**Tuning the volume per atom of TiO2 (P6_422) by biaxial strain in the (0001) plane**

At which biaxial strain in the (0001) plane does the volume per atom of TiO2 (P6_422) reach 19.86 Å³, within 0.02 Å³? Calculations with SevenNet-0 in SevenNet 0.13.0 answer this. The settings available for runs are -3, -2, -1 and 0 %, and no others.

The search begins with a run at 0 %, which gives 20.14 Å³. The current value is too high. The next setting follows from physics, because stretching a crystal usually gives it more volume. We choose −1 %. It yields 20.00 Å³. A straight line through the two latest points suggests −2.0 %. Running at −2 %, as close as the settings allow, gives 19.86 Å³. This result meets the target. The search stops after three runs.